# Looking through tin-doped crystals for a given substitution energy

I looked for a crystal among 10 tin-doped crystals whose substitution energy is 6.3 eV, allowing 0.1 eV either way, using SevenNet-0+D3(BJ) in SevenNet on one candidate at a time.

The change in volume per atom of each candidate is known from earlier calculations:

```
candidate    crystal structure                                                                defect  change in volume (%)
Al4As3P                  P-43m                                            Sn-doped, cell of 32 atoms                 1.160
Ga4As3P                    R3m  Sn-doped, −0.5% biaxial strain in the (0001) plane, cell of 32 atoms                 0.681
MgZnO2                   P-4m2                                            Sn-doped, cell of 32 atoms                 3.341
AlGaIn2P4                 P3m1                                            Sn-doped, cell of 32 atoms                 1.475
Sb4SeS5                     Cm                                            Sn-doped, cell of 30 atoms                 0.115
Ga2TeSe                    R3m                                            Sn-doped, cell of 28 atoms                 1.163
Al2Ga3As5                  R3m                                            Sn-doped, cell of 30 atoms                 1.394
MgO                  rock salt                                            Sn-doped, cell of 32 atoms                 6.361
Bi3SbTe3Se3                 Cm                                            Sn-doped, cell of 30 atoms                -0.538
Al2AsP                     R3m  Sn-doped, +1.2% biaxial strain in the (0001) plane, cell of 28 atoms                 0.863
```

In earlier results for tin-doped crystals, the change in volume per atom and the substitution energy mostly rise together, with a larger change in volume per atom usually meaning a higher substitution energy. This guides my choice.

1. The first run, on Sn-doped Al4As3P, gives 0.9 eV.
2. Too low, so I move to a larger change in volume per atom and pick Sn-doped MgO (6.361 %). The result is 6.3 eV.

The result is close enough to 6.3 eV, which makes this the crystal I was after.